Share of Cd replaced by Zn needed for a chosen volume per atom in CdO (rock salt)

Which share of Cd replaced by Zn brings the volume per atom of CdO (rock salt) to 12.7 Å³ within 0.2 Å³? Runs with SevenNet-l3i5 in SevenNet answer this. The search is limited to 0, 25, 50, 75 and 100 %. Runs at other settings are not possible.

First run: 0 %, giving 13.7 Å³.

After a first run at the end of the range that came out too high, only one direction is left. 50 % gives 12.2 Å³.

The linear estimate is about 33 %. We use 25 %, the nearest setting, and obtain 13.0 Å³.

We found no setting within the tolerance. The target of 12.7 Å³ lies between the values for 25 % and 50 %. Of these, 25 % is closer, at 13.0 Å³. Interpolating between the two gives roughly 34 %.